**Picking one of the tellurium-doped crystals by its substitution energy**

Among 14 tellurium-doped crystals, which one reaches a substitution energy of 0.78 eV, within 0.05 eV? We calculate the substitution energy with rVV10 in the unnamed code, candidate by candidate.

Previous calculations already give one property for each candidate. That property is the change in volume per atom. The table shows it.

| candidate | crystal structure | defect | change in volume (%) |
|---|---|---|---|
| InSe | P6_3/mmc | Te-doped, cell of 32 atoms | 1.270 |
| NbWSeS3 | Cm | Te-doped, cell of 24 atoms | 1.520 |
| Sb8Se3 | R-3m | Te-doped, cell of 33 atoms | 1.076 |
| GeSe | Pnma | Te-doped, cell of 32 atoms | 2.017 |
| NbMoS4 | Cm | Te-doped, cell of 36 atoms | 2.107 |
| HfTiSe2S2 | P3m1 | Te-doped, cell of 24 atoms | 2.849 |
| CrCuBr4 | P2/m | Te-doped, cell of 24 atoms | 1.734 |
| SnS2 | P6_3mc | Te-doped, cell of 54 atoms | 0.449 |
| Al3Ga5Se4S4 | P3m1 | Te-doped, cell of 48 atoms | 1.946 |
| TaPt3Se4S4 | P3m1 | Te-doped, cell of 36 atoms | 1.452 |
| ReW3SeS7 | P3m1 | Te-doped, cell of 36 atoms | 2.040 |
| GeS2 | P4_2/nmc | Te-doped, cell of 24 atoms | 3.587 |
| Bi2Se3 | R-3m | Te-doped, cell of 35 atoms | 0.932 |
| WS2 | P6_3/mmc | Te-doped, cell of 24 atoms | 3.866 |

The trend holds within tellurium-doped crystals. Earlier results link a larger change in volume per atom to a higher substitution energy in most cases. So the change in volume per atom guides the choice. Starting with Te-doped Sb8Se3, we obtain 0.24 eV. We are below the target. We pick a crystal with a larger change in volume per atom. That is Te-doped TaPt3Se4S4, with 1.452 %, and it gives 1.15 eV. Drawing a straight line through the last two results gives about 1.299 % for the change in volume per atom. Of those left, Te-doped InSe (1.270 %) is nearest: 0.47 eV. The search ends here without a match. From the results so far and the rule that guided the search, the wanted crystal should have a change in volume per atom between 1.270 % and 1.452 %. None of the untried candidates has a change in volume per atom in that range. The closest result was that of Te-doped InSe, at 0.47 eV.